### Selecting among crystals of space group Pmmm that contain palladium by density of states near the Fermi level

Using PBEsol in the unnamed plane-wave code, we calculate the density of states near the Fermi level of 11 crystals of space group Pmmm that contain palladium one by one until a value of 0.926 states/eV per atom, within 0.030 states/eV per atom, is found.

For each candidate, the volume per atom from earlier calculations is given below.

```
candidate    volume per atom (Å³)
CoPd                         12.7
NiCuPd4Sn2                   14.8
Fe2Ni4PdPt                   11.9
NiCuPdSn                     14.0
NiAgPd4Sn2                   15.5
Fe2Ni4PdIr                   11.8
NiAuPd4Sn2                   15.6
CoNiPd4Sn2                   14.7
Ag3AuPd3Sb                   16.3
MnCo3Pd2Pt2                  12.9
MnFe3Pd2Pt2                  13.5
```

Earlier results for crystals of space group Pmmm that contain palladium show that those with a larger volume per atom mostly have a lower density of states near the Fermi level. This guides the choice of candidates.

We start with CoNiPd4Sn2, which gives 0.784 states/eV per atom.

This is below the target, so a crystal with a smaller volume per atom is next: NiCuPdSn, with 14.0 Å³. It gives 0.433 states/eV per atom.

The result for NiCuPdSn does not follow the expected trend and moves away from the target. The volume per atom is therefore not the sole influence, and further candidates are calculated. Since the result falls short of the target, the next candidate has a smaller volume per atom. This is Fe2Ni4PdIr (11.8 Å³), which gives 0.908 states/eV per atom.

The search is thus complete after three runs, with this crystal as the result.